Finding the biaxial strain in the (001) plane that sets the minimum direct gap of ZrO2 (P2_1/c)

Here the biaxial strain in the (001) plane is varied until the minimum direct gap of ZrO2 (P2_1/c) lies within 0.01 eV of 3.54 eV. Every run uses PBE and the program SIESTA. It should be borne in mind that the atomic positions and cell shapes come from a prior relaxation with PBEsol. The calculations can be carried out only at the following settings: -2, -1, 0, +1 and +2 %.

Starting at 0 %, the result is 3.60 eV. The value is above the target. One run alone does not show the direction to move in, so we try +2 % next and obtain 3.54 eV. This is within the tolerance, so the search stops here.